Target volume per atom 16.1 Å³, tolerance 0.2 Å³, among 9 crystals that contain nickel. Calculations one candidate at a time, PBE+U in VASP 6.6.1.

Candidates with their known mean atomic mass:

| candidate | mean atomic mass (u) |
|---|---|
| BaSrCoNiO5 (Pmmm) | 47.0 |
| KHf2NiF11 (C2/m) | 44.2 |
| Eu2Ga10Ni (I4/mmm) | 81.5 |
| Cs2NaNi3F12 (C2/m) | 38.5 |
| Eu2GdNi7B2 (P6_3/mmc) | 74.5 |
| Gd2ErNi11B4 (P6/mmm) | 65.0 |
| Ba2InNiO5 (Fmmm) | 58.7 |
| Li4Ni3TeO8 (R-3m) | 28.7 |
| NaNi4F13 (I-4) | 28.0 |

The choice of candidate relies on earlier results for crystals that contain nickel, in which a higher mean atomic mass mostly came with a larger volume per atom.

Run 1: Eu2Ga10Ni. Result 19.7 Å³. A lower mean atomic mass should lower the result. Candidate Ba2InNiO5 (58.7 u) gives 16.0 Å³. This crystal meets the target within tolerance, found after two runs. End of search.